### Which pressure gives InAgO2 (R-3m) the wanted minimum direct gap

We searched for the pressure that gave InAgO2 (R-3m) a minimum direct gap of 1.027 eV, within 0.010 eV. The calculations used PBEsol in Quantum ESPRESSO 7.5. Runs were possible only at 0, 4, 8 and 16 GPa.

We started at 8 GPa. The result was 1.184 eV. That was too high. One run did not show which way to go, so we tried 16 GPa. It gave 1.301 eV.

The linear estimate from the last two runs was about -2.7 GPa. The nearest setting we could use was 0 GPa. There the value was 1.026 eV. This lay within the tolerance of the target, so we stopped.